My aim is a crystal among 10 crystals that contain sodium with a formation energy of -0.89 eV/atom, give or take 0.09 eV/atom. I run PBEsol calculations in VASP for one candidate after another. Before choosing, I collected the volume per atom of each candidate from earlier calculations, as shown in the following table.

| candidate | structure | volume per atom (Å³) |
|---|---|---|
| NaSiSn | P4/nmm | 26.07 |
| NaAgB2Se4 | I422 | 18.12 |
| Na2HgSiTeSe3 | Cm | 27.16 |
| NaScTa2O6 | Fm-3m | 12.35 |
| Na2HfMoO6 | R3 | 11.91 |
| Na2BiSbO6 | R3 | 12.50 |
| NaS | P-62m | 22.02 |
| NaInO | P4/mmm | 16.61 |
| BaNaTiNbO6 | F-43m | 12.38 |
| Na2S | Pnma | 20.91 |

To choose the next candidate, I relied on earlier results for crystals that contain sodium: in these, a larger volume per atom mostly comes with a higher formation energy.

The first candidate is BaNaTiNbO6, with a formation energy of -2.92 eV/atom. The value is below the target. I therefore chose NaS, with its larger volume per atom of 22.02 Å³, and got -0.84 eV/atom. I therefore ended the search here, since this is the crystal I set out to find.